This entry searches for the strain along a shortest lattice vector under uniaxial stress at which ZrHf2Se2S4 (single layer) has a minimum direct gap of 2.16 eV, within 0.02 eV. All runs use GLLB-SC in GPAW 26.7.0. Geometries were not relaxed here. They were taken from a relaxation with r2SCAN. Runs are available only at 0, +0.8, +1.6 and +3.2 %.

The search starts at 0 %. The result is 2.06 eV. First run: extreme setting, value too low. Remaining settings lie on one side. Run at +0.8 % gives 2.17 eV. This meets the target of 2.16 eV. No further runs.